Finding the biaxial strain in the (100) plane at which Cu2HgSiTe3Se (Cm) reaches a target minimum direct gap

We determine at what biaxial strain in the (100) plane the minimum direct gap of Cu2HgSiTe3Se (Cm) comes to 0.697 eV within a tolerance of 0.010 eV. The calculations are carried out with HSE06 in VASP 6.6.1. Before these calculations, the crystal structures had been relaxed with r2SCAN. Within the present set of calculations, the setting can take only the values 0, +1, +2 and +3 %, and values in between are not accessible.

At 0 %, the starting point of the search, the result is 0.780 eV.

The extreme setting used in the first run produced a value that was too high, which leaves only one side of the range open. The run with +1 % follows and gives 0.702 eV. The result therefore agrees with the target of 0.697 eV within the tolerance, and no further runs are needed.